## Screening crystals that contain aluminium by bulk modulus

Search among 9 crystals that contain aluminium for a bulk modulus of 108 GPa, within 6 GPa. Each candidate is calculated separately with SevenNet-l3i5+D3(BJ), using SevenNet.

Previous calculations provide the formation energy of all candidates. They are collected in the following table.

```
candidate,structure,formation energy (eV/atom)
LaYScAlO6,R3,-3.36
Sc2AlGaS6,Cm,-1.43
Al4SbAs3,Cm,-0.32
Sc8AlGaN10,R-3m,-1.83
AlGa2InSbAs3,Cm,-0.22
KZr2AlO6,Pmmm,-2.81
Sc5AlN6,P2/m,-1.94
ZnAl2SnO6,P-3m1,-2.17
AlGa4As4P,Cm,-0.36
```

The choice is guided by earlier results for crystals that contain aluminium: in these, a higher formation energy mostly comes with a lower bulk modulus. The first candidate is Al4SbAs3. Its bulk modulus comes out at 63 GPa. The value is below the target. The next candidate, Sc2AlGaS6, has a lower formation energy of -1.43 eV/atom and yields 67 GPa. Too low, so a lower formation energy is chosen: ZnAl2SnO6, at -2.17 eV/atom. Result: 106 GPa. This is the crystal that was looked for. The search took three runs.